The mean nearest-neighbour distance of Mg3CdO4 (Pm-3m) should come to 2.2023 Å, give or take 0.0020 Å. We vary the biaxial strain in the (110) plane and compute the mean nearest-neighbour distance with PBEsol in Quantum ESPRESSO 7.5. The search is limited to -1, 0, +1 and +2 %. Runs at other settings are not possible.

We start at 0 %. The result is 2.1989 Å. Because stretching a crystal usually moves its atoms apart, a result that is too low calls for a move toward +1 %. That run gives 2.2030 Å.

The value is close enough. The search ends after two runs. For exactly 2.2023 Å, interpolation gives about +0.83 %.